To find which of 11 crystals that contain platinum came to an elastic constant C12 of 187.4 GPa, within 5.0 GPa, candidates were calculated singly in VASP 6.6.1 with r2SCAN. The formation energy of each candidate, known from earlier calculations, was as follows.

```
candidate              formation energy (eV/atom)
HfPtGe (half-Heusler)                     −1.0917
Rb2PtI6 (Fm-3m)                           −1.0812
PtW3 (Pm-3n)                               0.0401
PtP2 (Pa-3)                               −0.7965
Pt3Ru (Cu3Au type)                         0.0692
ScPtSb (half-Heusler)                     −1.3191
NbAlCuPt (F-43m)                          −0.4771
Pt3Sn (Cu3Au type)                        −0.3920
In2Pt (antifluorite)                      −0.6051
TaAlCuPt (F-43m)                          −0.4451
Co3PtSi4 (R3)                             −0.4130
```

In earlier results for crystals that contain platinum, those with a higher formation energy tended to have a higher elastic constant C12. Candidates were chosen with this in mind.

The first candidate was Pt3Ru, whose elastic constant C12 came out as 234.6 GPa. Since the value exceeded the target, the next candidate was Pt3Sn, with a lower formation energy of −0.3920 eV/atom. Its result was 185.8 GPa. This was the crystal sought, and the search ended after two runs.